# Search among crystals of two elements for a given maximum zone-centre phonon frequency without LO shift

Goal: among 10 crystals of two elements, find one with a maximum zone-centre phonon frequency without LO shift of 355 cm⁻¹ within 10 cm⁻¹. The maximum zone-centre phonon frequency without LO shift is computed with PBEsol in GPAW for one candidate after another. I collected the mean nearest-neighbour distance of the candidates from earlier calculations in the following table.

<table>
<tr><th>candidate</th><th>structure</th><th>mean nearest-neighbour distance (Å)</th></tr>
<tr><td>FePd</td><td>P4/mmm</td><td>2.65</td></tr>
<tr><td>MgPd</td><td>P4/mmm</td><td>2.73</td></tr>
<tr><td>MgTe</td><td>wurtzite</td><td>2.79</td></tr>
<tr><td>InFe3</td><td>Cu3Au type</td><td>2.66</td></tr>
<tr><td>TaPt</td><td>CsCl type</td><td>2.78</td></tr>
<tr><td>AlRe2</td><td>I4/mmm</td><td>2.63</td></tr>
<tr><td>NaSb</td><td>P4/mmm</td><td>3.25</td></tr>
<tr><td>K3Sb</td><td>Fm-3m</td><td>3.62</td></tr>
<tr><td>NaN3</td><td>R-3m</td><td>1.51</td></tr>
<tr><td>Li2Ag</td><td>P6/mmm</td><td>2.63</td></tr>
</table>

Earlier results for crystals of two elements show that those with a larger mean nearest-neighbour distance mostly have a lower maximum zone-centre phonon frequency without LO shift. This relation guides the choice among the candidates.

For MgPd, the first candidate, I get 258 cm⁻¹. Since the result is below the target, I picked a crystal with a smaller mean nearest-neighbour distance: FePd, at 2.65 Å. It gives 253 cm⁻¹. With FePd the result moved away from the target. So mean nearest-neighbour distance alone does not settle it, and I continue. Since the result is below the target, I picked a crystal with a smaller mean nearest-neighbour distance: AlRe2, at 2.63 Å. It gives 349 cm⁻¹. The result meets the target value 355 cm⁻¹, so this is the crystal I was looking for.